We screen 10 point defects in crystals that contain molybdenum for a change in volume per atom of 0.58 %, with a tolerance of 0.10 %. Each calculation uses CHGNet 0.3.0+D3(BJ) in the chgnet package and treats a single candidate. For each candidate, the distance to the site's neighbours is known from previous calculations. These values are shown below.

| candidate | crystal structure | defect | mean distance to neighbours (Å) |
|---|---|---|---|
| Mo2TeSe3 | P3m1 | Bi-doped, cell of 24 atoms | 2.770 |
| WMoSeS3 | P3m1 | 8.33% Cl | 2.492 |
| Mo2Se3S | P3m1 | As-doped, cell of 24 atoms | 2.514 |
| WMoS4 | P-6m2 | 2.78% Cl | 2.488 |
| WMo3S8 | Cm | Sc-doped, cell of 48 atoms | 2.505 |
| W3MoSe8 | Pmm2 | 6.25% Br | 2.610 |
| WMo3Se3S5 | Pm | V-doped, cell of 24 atoms | 2.394 |
| W3MoSeS7 | P3m1 | 14.3% Sb | 2.792 |
| MoS2 | P6_3/mmc | 12.5% Cu | 2.413 |
| Mo4Se5S3 | Cm | 20% P | 2.425 |

Previous results on point defects in crystals that contain molybdenum indicate that the change in volume per atom is mostly larger where the distance to the site's neighbours is larger. The search relies on this trend.

Our first candidate, WMoS4 with 2.78% Cl, yields 0.24 %. The result is too low. We therefore pick a crystal with a larger distance to the site's neighbours: As-doped Mo2Se3S, at 2.514 Å. It gives -0.38 %. As-doped Mo2Se3S does not follow the trend. Its result moves away from the target, so the distance to the site's neighbours is not the sole guide. The search goes on. Since the value is below the target, we try W3MoSe8 with 6.25% Br, with a larger distance to the site's neighbours of 2.610 Å. This gives 0.59 %. With this result inside the tolerance, the search identifies this crystal and stops.